Matching a target maximum atomic spin moment across crystals that contain palladium

This page follows a search among 11 crystals that contain palladium for a maximum atomic spin moment of 0.73 μB, within 0.08 μB. Each candidate gets its own LDA (VWN) calculation in FLEUR. We take the structures from an earlier relaxation with PBE. The following table gives the density of states near the Fermi level of the candidates, taken from earlier calculations.

```
candidate,structure,DOS within 0.2 eV of the Fermi level (states/eV per atom)
CoPd3,Cu3Au type,1.723
MnPd,R-3m,0.769
CoNiPd2,P4/mmm,1.583
Co5Pd,P-6m2,0.950
Ni3Pd,P4/mmm,1.830
CoNiPd,P-6m2,1.365
Mn2ZnPd,P4/mmm,0.669
CoPdPtRu,Pmmm,1.640
Fe5Pd,P-6m2,1.482
Co2Cu4PdPt,P4mm,0.777
FeCo2Pd,P4mm,0.910
```

The choice of candidates follows earlier results for crystals that contain palladium, in which those with a higher density of states near the Fermi level mostly show a smaller maximum atomic spin moment. For CoPd3, the first candidate, we get 2.07 μB. The result is too high. Next comes Ni3Pd, whose density of states near the Fermi level is higher at 1.830 states/eV per atom, and it yields 0.71 μB. This crystal meets the target of 0.73 μB, so the search ends after two runs.